Calculations with PBE, run in VASP 6.6.1, were set up to find the biaxial strain in the (001) plane at which the volume per atom of In2HgSe4 (I-4) reached 30.75 Å³, give or take 0.04 Å³. Only a fixed set of settings was available for the simulations: -1.5, -0.75, 0, +0.75 and +1.5 %.

At 0 %, the starting point, the result was 30.55 Å³. With the current value too low, the search drew on a basic fact: stretching a crystal usually gives it more volume. Following it, the next run was made at +0.75 % and gave 30.76 Å³. This result fell within the tolerance, so no further runs were needed. In all, the search took two runs.